The task is to find the share of Si replaced by Sn at which Si2GeN4 (P2_1/m) has a density of 5.02 g/cm³, to within 0.09 g/cm³. The calculations use MACE-MPA-0+D3(BJ) in MACE. Only the following settings are available for runs: 0, 25, 50, 75 and 100 %.

At 25 %, the starting point, the result is 4.58 g/cm³. We are below the target and do not yet know in which direction the value rises, so a second run is made at 75 %. It yields 5.35 g/cm³. From a straight line through the last two points we estimate 54 %. The closest setting available is 50 %, giving 4.99 g/cm³. We have reached the target of 5.02 g/cm³ within the tolerance, which ends the search.

For reference, all runs are collected in the following table in the order they were made.

```
share replaced (%)  density (g/cm³)
25                             4.58
75                             5.35
50                             4.99
```